This section determines the pressure at which MoSbBr (P-6m2) has a lattice parameter c of 13.805 Å, within 0.020 Å, using LDA in CP2K 2026.2. For this search, the permitted settings are 0, 1, 2 and 3 GPa and no others.

The first run, at 0 GPa, gives 14.208 Å. So far the value is too high. Since pressure usually shortens the lattice parameters, the next setting lies on the side that corrects this, and 1 GPa gives 14.044 Å.

A straight line through the last two runs reaches the target at about 2.5 GPa. The nearest available setting is 2 GPa, which gives 13.916 Å. According to a straight line through the last two runs, about 2.9 GPa should meet the target. The run at 3 GPa, the closest setting, gives 13.812 Å. That is close enough to 13.805 Å, so the search stops after four runs.

Below, the runs appear in the sequence in which they were carried out.

\begin{tabular}{lr}
\hline
pressure (GPa) & c (Å) \\
\hline
0 & 14.208 \\
1 & 14.044 \\
2 & 13.916 \\
3 & 13.812 \\
\hline
\end{tabular}